**Screening crystals of space group R3m that contain sulfur for a target formation energy**

Using rev-vdW-DF2 in Quantum ESPRESSO, candidates from 13 crystals of space group R3m that contain sulfur are calculated one after another until one has a formation energy of −0.9353 eV/atom, within 0.0400 eV/atom. The table gives the known mean atomic mass for every candidate.

\begin{tabular}{lr}
\hline
candidate & mean atomic mass (u) \\
\hline
MgPbS2 & 73.91 \\
Al2SeS & 41.25 \\
PdPtS2 & 91.41 \\
TaS2 & 81.69 \\
CdSnS2 & 73.81 \\
GeBi2Te3S & 129.35 \\
NbS2 & 52.34 \\
Mo4TeS7 & 61.32 \\
InBi3S6 & 93.41 \\
ZnPbS2 & 84.17 \\
BePbTeS & 93.97 \\
W4TeS7 & 90.62 \\
Ge4SnTe2S3 & 76.06 \\
\hline
\end{tabular}

The choice is guided by earlier results for crystals of space group R3m that contain sulfur: where the mean atomic mass is higher, the formation energy is mostly higher as well.

First: W4TeS7, with a formation energy of −0.8325 eV/atom.

Too high, so next is ZnPbS2, with its lower mean atomic mass (84.17 u). It comes out at −0.5872 eV/atom.

For ZnPbS2, the result moved away from the target. Mean atomic mass does not tell the whole story, so the search continues. Since the value is too high, NbS2 follows, its mean atomic mass being lower at 52.34 u. It yields −1.2095 eV/atom.

The last two results, on a straight line, call for a mean atomic mass near 66.37 u. Mo4TeS7 comes closest with 61.32 u and gives −0.9242 eV/atom.

With this result the search is complete: this crystal meets −0.9353 eV/atom.